A wanted bulk modulus among crystals of space group R3m that contain nitrogen

The search is among 11 crystals of space group R3m that contain nitrogen. The target is a bulk modulus of 278.29 GPa, within 8.00 GPa. Calculations are made singly, with MACE-MPA-0 in MACE 0.3.16.

Values of formation energy from earlier calculations are available for all candidates. They are shown here.

| candidate | formation energy (eV/atom) |
|---|---|
| HfV4CN4 | -1.0571 |
| B2PN | -0.3156 |
| GaInAsN | -0.0996 |
| AlIn3Sb3N | -0.0358 |
| YSc2In2N5 | -0.9847 |
| HfTi2Nb2N5 | -1.4614 |
| Ga3In2N5 | -0.2250 |
| HfTi2V2N5 | -1.4613 |
| Al4Ga4AsP3N4 | -0.4242 |
| HfTi2Ta2N5 | -1.4569 |
| TiMoCN | -0.7796 |

For crystals of space group R3m that contain nitrogen, earlier results indicate that a higher formation energy mostly goes with a lower bulk modulus. The candidates are chosen with this in mind.

The search begins with YSc2In2N5. It gives 168.92 GPa.

The result is too low. A lower formation energy is therefore sought. HfTi2Nb2N5 is chosen (-1.4614 eV/atom), and it gives 282.10 GPa.

With this crystal, the search is complete after two runs.